Calculations in VASP with PW91 are used here. They should find the biaxial strain in the (0001) plane at which SiGe6Sn5 (P31m) reaches a volume per atom of 28.16 Å³, within 0.07 Å³. The choice of settings is fixed. Calculations can be done at -1, 0, +1 and +2 %, and at no other values.

At 0 %, the first run gives 28.56 Å³. Our value is too high. Because stretching a crystal usually gives it more volume, the search moves toward -1 %. That run gives 28.13 Å³. The result matches 28.16 Å³ within the tolerance. We stop here. Exactly 28.16 Å³ lies at about -0.93 %, interpolated between runs.